We want the strain along [001] under uniaxial stress at which Al4CuAu (I422) has a density of 6.31 g/cm³, give or take 0.01 g/cm³, and find it with PBEsol in GPAW. The runs are restricted to -1, 0, +1 and +2 %. No other settings can be used.

At +1 %, the first value obtained is 6.35 g/cm³. The current value is too high. It is known that stretching a crystal usually lowers its density, so +2 % is the sensible next step. The run at +2 % gives 6.31 g/cm³. That is close enough to the target of 6.31 g/cm³, and the search stops after two runs.